Which of 10 crystals of two elements has an effective electron mass of 0.173 mₑ, within 0.020 mₑ? We answer this by calculating the effective electron mass of one candidate after another with WC in FLEUR. The calculations start from structures previously relaxed with PBE. The band gap of each candidate is known from earlier calculations and is listed below.

```
candidate	structure	band gap (eV)
Sc2O3	R-3c	4.1
AgCl	rock salt	0.7
Hf3N4	Fd-3m	0.8
MgO	rock salt	4.4
AgBr	rock salt	0.5
MgTe	zinc blende	2.2
AgI	rock salt	0.6
Si3N4	Fd-3m	3.2
Na2S	P6_3/mmc	1.6
ZrO2	fluorite	3.3
```

Among crystals of two elements, a larger band gap mostly goes with a larger effective electron mass, according to earlier results. The search uses this trend. The calculation begins with Na2S and yields 0.230 mₑ. The value is too high. We therefore turn to Hf3N4, whose band gap is smaller at 0.8 eV, and obtain 0.254 mₑ. The value for Hf3N4 lies further from the target than expected from the band gap. This shows that the band gap is not all that counts. The search proceeds. Being above the target, the result calls for a smaller band gap. The next candidate, AgBr at 0.5 eV, gives 0.183 mₑ. This crystal is therefore the one sought, found after three runs.